Screening films that contain cadmium for a given surface energy

The task is to find, among 10 films that contain cadmium, a crystal with a surface energy of 1.112 J/m², within 0.030 J/m². We calculate the surface energy for one candidate after another, with MACE-MPA-0+D3(BJ) in MACE.

Before starting, it helps to recall the mean nearest-neighbour distance of the candidates, known from earlier calculations:

| candidate | crystal structure | film | mean nearest-neighbour distance (Å) |
|---|---|---|---|
| CdSeO4(100) | Pmn2_1 | 13.1 Å | 1.768 |
| Cd2PCl(11-20) | P3m1 | 4.3 Å | 2.512 |
| CdTiO3(10-11) | R-3 | 17.4 Å | 1.936 |
| CdSiN2(11-20) | R3m | 9.5 Å | 1.835 |
| Cs2CdF4(001) | I4/mmm | 7.4 Å | 2.518 |
| Zn3Cd2Se2S3(11-20) | R3m | 8.0 Å | 2.371 |
| Cd3Hg2SeS4(11-20) | R3m | 8.5 Å | 2.521 |
| La2CdSnO6(001) | P2_1/c | 6.0 Å | 2.134 |
| Cd3Se2S(110) | Cmc2_1 | 8.5 Å | 2.564 |
| Cd2As2O7(110) | C2/m | 16.4 Å | 1.812 |

The choice is guided by what earlier results show for films that contain cadmium. Within this group, a larger mean nearest-neighbour distance mostly comes with a lower surface energy.

1. Our starting candidate is CdTiO3(10-11). Its surface energy turns out to be 1.273 J/m².
2. Since the value is too high, the next candidate should have a larger mean nearest-neighbour distance. We take La2CdSnO6(001), with 2.134 Å, which gives 1.118 J/m².

That matches the target of 1.112 J/m², so this is the crystal we wanted, and the search is complete after two runs.